Which of 11 crystals of three elements has a band gap of 1.903 eV, within 0.200 eV? We calculate the band gap for one candidate at a time with AM05+U in VASP 6.6.1. The crystal structures had been relaxed with r2SCAN before these calculations. For every candidate we already know the mean atomic mass, given in the following table.

```
candidate         structure  mean atomic mass (u)
Si2GeO6                C222                 24.98
Ba2NiF6              I4/mmm                 49.70
Zn2CdS3               I-4m2                 56.56
ZrAl2O5                Cmcm                 28.15
TiNiO3                  R-3                 30.91
ZnHg3Se4                 Cm                122.88
TiAl2O5                Cmcm                 22.73
MgZnO2                 P3m1                 30.42
CsNiF3     cubic perovskite                 49.72
Ti3WO8                 C2/m                 37.95
Si2SnO6                C222                 30.10
```

Previous results for crystals of three elements point to a simple trend, in which those with a higher mean atomic mass mostly have a smaller band gap. The choice of candidates follows this trend.

For the first candidate, Si2GeO6, the calculation gives 4.837 eV.

That is too high, so next comes a crystal with a higher mean atomic mass: Zn2CdS3, whose mean atomic mass is 56.56 u. It gives 1.801 eV.

So this is the crystal in question, and no further candidates need to be checked.